Finding a crystal with a set maximum atomic spin moment among crystals of space group P3m1

Among 11 crystals of space group P3m1, one with a maximum atomic spin moment of 0.78 μB is sought. The tolerance is 0.10 μB. Calculations use PBEsol in Quantum ESPRESSO and cover one candidate per run. Earlier calculations give the volume per atom for every candidate. The table lists them.

| candidate | volume per atom (Å³) |
|---|---|
| CoRu | 11.975 |
| CrCoTeSe | 17.711 |
| Mn2CuSe2S | 16.472 |
| VMoN2 | 9.105 |
| MnNiPt | 13.093 |
| MnCdSe2 | 26.311 |
| CoNiPd2 | 12.757 |
| MnFePd9Pt | 14.380 |
| FeNiMo | 12.478 |
| Zn5CuO6 | 11.678 |
| Mn3Cu3Sb2P | 16.602 |

Earlier results for crystals of space group P3m1 show a trend. Those with a larger volume per atom mostly have a larger maximum atomic spin moment. This guides the choice of candidates. First, CoRu is tried. Its maximum atomic spin moment is 1.54 μB. Too high. The next pick is VMoN2, whose volume per atom is smaller, at 9.105 Å³. It gives 0.05 μB. The last two results define a straight line. It reaches the target near a volume per atom of 10.511 Å³. Zn5CuO6 is the nearest candidate left, at 11.678 Å³. It gives 0.29 μB. Outcome: no crystal found. Range expected for the volume per atom: 11.678 Å³ to 11.975 Å³. This range follows from the results so far and the search rule. No untried candidate lies within it. Closest result: 0.29 μB, obtained for Zn5CuO6. Runs made in total: three runs.